Worked example: searching crystals that contain scandium for a given band gap

We are given 8 crystals that contain scandium and need one with a band gap of 2.817 eV, to within 0.100 eV. Candidates are calculated one by one using revPBE in Quantum ESPRESSO 7.5.

For each candidate, the mean nearest-neighbour distance from earlier calculations is listed here.

```
candidate          mean nearest-neighbour distance (Å)
ScSnSe2I (I-4m2)                                  2.81
ScMn4Al8 (I4/mmm)                                 2.57
ScAl2GaN4 (P-42m)                                 1.96
ScAl2N3 (P3m1)                                    1.94
ScGaO3 (R3c)                                      1.98
ScGa2InO6 (Cm)                                    1.96
ScAl5N6 (R32)                                     1.94
Sc6SiSnB (P-6)                                    2.72
```

Here we rely on earlier results for crystals that contain scandium, in which a larger mean nearest-neighbour distance mostly goes together with a smaller band gap.

1. The first candidate is Sc6SiSnB, whose band gap comes out as 0.000 eV.
2. Too low, then. Next is ScAl5N6, whose mean nearest-neighbour distance of 1.94 Å is smaller, and it yields 2.775 eV.

This is the crystal we were looking for, so the search ends.